# Selection of crystals that contain aluminium by cohesive energy

This search looked among 9 crystals that contain aluminium for one with a cohesive energy of 5.16 eV/atom, within 0.07 eV/atom. Candidates were calculated one after another using r2SCAN in VASP 6.6.1. Relaxed structures were taken from prior HSE06 calculations. The mean atomic mass was available for all candidates before the search and is shown in the following table.

```
candidate,mean atomic mass (u)
AlCuS2 (R-3m),38.66
AlCuO2 (R-3m),30.63
ZnAlAsSe (R3m),61.56
AlB2SbAs2 (P3m1),53.37
AlCdAsS (R3m),61.59
AlAgS2 (P3m1),49.74
ZnAlSbSe (R3m),73.27
AlB2SbP2 (P3m1),38.72
AlAuS2 (P3m1),72.02
```

Earlier results for crystals that contain aluminium showed that those with a higher mean atomic mass mostly had a lower cohesive energy. This guided the choice of candidates.

1. The first candidate was AlB2SbAs2, with a cohesive energy of 3.99 eV/atom.
2. The value fell short of the target, so the search moved to a lower mean atomic mass, taking AlCuO2 (30.63 u). It gave 5.57 eV/atom.
3. From the last two results, a straight line pointed to a mean atomic mass of about 36.53 u. The remaining crystal closest to this was AlCuS2, with 38.66 u. Its result was 4.19 eV/atom.

The search ended without a match. Based on the results obtained and the rule that guided the search, the wanted crystal was expected to have a mean atomic mass between 30.63 u and 38.66 u, but none of the untried candidates fell in that range. The closest result was that of AlCuO2, at 5.57 eV/atom.